Among 10 films with (001) faces that contain carbon, which one has a work function of 3.37 eV, within 0.07 eV? To answer this, we calculate the work function with PBEsol in VASP 6.6.1, one candidate after another.

The table below gives the mean nearest-neighbour distance of each candidate, taken from earlier calculations.

| candidate | crystal structure | film | mean nearest-neighbour distance (Å) |
|---|---|---|---|
| VWC2(001) | – | 8 Å, W at the surface | 2.0226 |
| Ta2Nb2Mo2C3(001) | C2/m | 20.9 Å | 2.1338 |
| ZrNb2CN2(001) | I4/mmm | 20.0 Å | 2.1728 |
| Si2C3(001) | C2/m | 4.2 Å | 1.6495 |
| TiC(001) | rock salt | 17.2 Å | 2.1153 |
| TaNb2CN2(001) | Immm | 18.7 Å | 2.1486 |
| ZrVC2(001) | – | 9 Å, V at the surface | 2.0597 |
| Zr2TaC3(001) | I4/mmm | 6.9 Å | 2.2159 |
| Sr2AuC(001) | Cmcm | 12.5 Å | 2.6688 |
| Ti2Ta2Nb2C3(001) | C2/m | 14.5 Å | 2.1210 |

Among films with (001) faces that contain carbon, a larger mean nearest-neighbour distance mostly goes with a smaller work function. We use this to guide the search. The first candidate is VWC2(001). Its work function comes out as 4.49 eV. The result lies above the target. We therefore turn to a crystal with a larger mean nearest-neighbour distance: Zr2TaC3(001), at 2.2159 Å. Its value is 3.34 eV. With this result the target is met. The search ends here.